We search 11 films with (11-20) faces for a surface energy of 1.687 J/m². The tolerance is 0.040 J/m². Candidates are calculated one after the other with PET-OMat-S+D3(BJ) in UPET 0.3.1.

For each candidate, the mean nearest-neighbour distance is known from earlier calculations. The values are as follows.

```
candidate,crystal structure,film,mean nearest-neighbour distance (Å)
Al2GaAsP2(11-20),P3m1,5.9 Å,2.360
ZnHg2SeS2(11-20),P3m1,10.4 Å,2.448
NaSbTe2(11-20),R-3m,8.7 Å,2.913
CdSnSbP(11-20),R3m,8.7 Å,2.577
Zn3CdSe2S2(11-20),P3m1,10.0 Å,2.382
CaBe2As2(11-20),P-3m1,5.8 Å,2.355
RbGdS2(11-20),R-3m,8.1 Å,2.810
In5SbP4(11-20),R3m,8.5 Å,2.574
AlBPN(11-20),P3m1,6.3 Å,1.697
ZnHgO2(11-20),P3m1,8.3 Å,1.984
SrSb2O6(11-20),P-31m,10.7 Å,2.032
```

This trend holds for films with (11-20) faces in earlier results: a larger mean nearest-neighbour distance mostly means a lower surface energy. It guides the next choice.

First, RbGdS2(11-20): the surface energy is 0.770 J/m². Below the target, the search moves to a smaller mean nearest-neighbour distance and takes ZnHgO2(11-20) (1.984 Å). This gives 0.569 J/m². The value for ZnHgO2(11-20) moved away from the target. Thus mean nearest-neighbour distance is not the only factor. We go on. Since the value is too low, we try AlBPN(11-20). Its mean nearest-neighbour distance of 1.697 Å is smaller. The result is 1.663 J/m². This crystal matches the target of 1.687 J/m². No further candidates are needed.